This search varies the biaxial strain in the (001) plane for FeCuI4 (Cm). The target density of states near the Fermi level is 1.122 states/eV per atom, within 0.007 states/eV per atom. Each run is a calculation with LDA in GPAW 26.7.0. The crystal structures were relaxed beforehand with rev-vdW-DF2, a different method. Only the settings -4.5, -3, -1.5 and 0 % can be computed.

Run 1 is at 0 %. It gives 1.202 states/eV per atom. The value from the first run is too high. That run used an extreme setting, so only one direction is left. We take -1.5 % next. The result is 1.160 states/eV per atom. The last two runs define a straight line. It meets the target near -2.9 %. The closest setting is -3 %, which gives 1.122 states/eV per atom. This matches 1.122 states/eV per atom within the tolerance. The search stops after three runs.